We want the mean nearest-neighbour distance of ZnBeS2 (R3m) at 2.1881 Å, within 0.0010 Å, and need the biaxial strain in the (0001) plane that gets us there. Method: MACE-MPA-0, program: MACE. The available settings are limited to 0, +1, +2 and +3 %, and the answer must be sought among these.

First run at 0 %: 2.1755 Å. With the value too low and knowing that stretching a crystal usually moves its atoms apart, we step over to +2 %. That run gives 2.1887 Å.

This falls within the tolerance of the target, and the search ends after two runs. If we interpolate between the runs, the exact value of 2.1881 Å falls at about +1.91 %.